At which biaxial strain in the (0001) plane does the volume per atom of Sb2Te2Se (R3m) reach 29.72 Å³, within 0.04 Å³? We answer this with calculations using PBE+D4 in CP2K. Settings in between cannot be run. The allowed settings are -1.6, -0.8, 0, +0.8 and +1.6 %.

The first setting tried is 0 %. It yields 29.96 Å³. The last result was too high. The next step follows from the fact that stretching a crystal usually gives it more volume. We therefore try -1.6 %. The run gives 29.52 Å³. By a straight line through the last two points, the target lies at about -0.87 %. We run at -0.8 %, the nearest setting. This gives 29.74 Å³. The result agrees with 29.72 Å³ within the tolerance. The search ends after three runs.